Goal for HfMoP2 (Imm2): find the strain along [100] under uniaxial stress that gives a mean nearest-neighbour distance of 2.5126 Å, to within 0.0008 Å. Runs are done in UPET at the PET-OMat-S level. Runs can be done only at -3.6, -2.4, -1.2 and 0 %.

The first setting tried is −1.2 %, which gives 2.5082 Å. So far the value is too low. Known from physics: stretching a crystal usually moves its atoms apart. Next run uses 0 % and gives 2.5131 Å.

Target reached, and the search ends after two runs. Between the runs, the exact value of 2.5126 Å would be hit at roughly −0.12 %.